We used Quantum ESPRESSO with PBEsol to work out which strain along [100] under uniaxial stress gave BaPO3 (P2_1/c) a minimum direct gap of 5.208 eV, allowing 0.005 eV either way. Only the settings -1.5, 0, +1.5 and +3 % are admissible for the calculations.

Our first try was at 0 %, which came out at 5.182 eV. Since the result was too low and one run said nothing about the direction, the next run went at -1.5 %. It came out at 5.205 eV. That was within the tolerance, so we stopped there.